Here we want to know what pressure brings the Fermi velocity of AlRh (CsCl type) to 5.72 ×10⁵ m/s, within a tolerance of 0.03 ×10⁵ m/s. Each step is a calculation with PBE using SIESTA. In this tutorial, the only settings we can run are 0, 3, 6 and 12 GPa.

Starting at 0 GPa, the result is 5.46 ×10⁵ m/s. Because we started at an extreme setting and the result was too low, there is only one direction left to go. Next comes 3 GPa, which gives 5.59 ×10⁵ m/s.

A straight line through the last two runs reaches the target at about 6.0 GPa. The nearest available setting is 6 GPa, which gives 5.72 ×10⁵ m/s. This result is close enough to the target of 5.72 ×10⁵ m/s, and the search stops here after three runs.